# Finding the pressure that gives NaLi2Sb (Heusler) a target mean nearest-neighbour distance

Here we search for the pressure that brings the mean nearest-neighbour distance of NaLi2Sb (Heusler) to 2.934 Å within 0.010 Å, using LAK in VASP 6.6.1. The available settings are 0, 2.5, 5 and 7.5 GPa, and no others can be used for a run.

We begin with 0 GPa, which gives 2.958 Å. The current value is too high, and since pressure usually brings the atoms closer together, we choose 5 GPa for the next run. It yields 2.833 Å.

Between 0 GPa and 5 GPa the result crosses the target, so we go to 2.5 GPa and obtain 2.895 Å. The settings 0 GPa and 2.5 GPa are neighbours, and 2.934 Å lies between their results. Since neither is close enough, we report 0 GPa as the nearest, with 2.958 Å. A straight line between the two results would give 2.934 Å at about 1.0 GPa.